## The transverse speed of sound of GaSb (zinc blende) as a function of share of Ga replaced by In

We look for the share of Ga replaced by In at which the transverse speed of sound of GaSb (zinc blende) reaches 2.140 km/s, within 0.020 km/s, using PBEsol in Quantum ESPRESSO 7.5. Runs can only be done at 0, 25, 50, 75 and 100 %.

First, at 0 %: 2.304 km/s. Because the first run already sat at one end of the range and came out too high, the search can only move to one side. With 25 %, the result is 2.143 km/s. That is close enough to the target of 2.140 km/s, and the search stops here.